Finding the strain along [001] under uniaxial stress that gives Si2GeSn (Pmm2) the wanted volume per atom

I looked for the strain along [001] under uniaxial stress at which Si2GeSn (Pmm2) has a volume per atom of 24.714 Å³, allowing 0.009 Å³ either way, using GFN1-xTB in tblite. Runs are possible only at the following settings: 0, +1, +2 and +3 %.

The first run, at 0 %, gave 24.662 Å³. With the result too low, I relied on the fact that stretching a crystal usually gives it more volume. That points towards +1 %, which gave 24.719 Å³. At +1 % the value of 24.719 Å³ meets the target of 24.714 Å³, and the search was complete after two runs.